Tuning the in-plane stress of Li2AuSn (F-43m) by biaxial strain in the (111) plane

The question is which biaxial strain in the (111) plane brings the in-plane stress of Li2AuSn (F-43m) to −1.05 GPa, with a tolerance of 0.20 GPa. It is answered with SevenNet-l3i5 calculations in SevenNet. The available settings are limited to -2.4, -1.2, +1.2 and +2.4 %.

The initial run is at −2.4 %. It gives −2.29 GPa. The value so far is too low. Since more stretching needs more tensile stress, the next setting is +1.2 %, which gives 1.04 GPa. The linear estimate from the last two runs is about −1.1 %. The closest setting that can be run is −1.2 %, and it gives −1.10 GPa. The value falls inside the tolerance, which ends the search.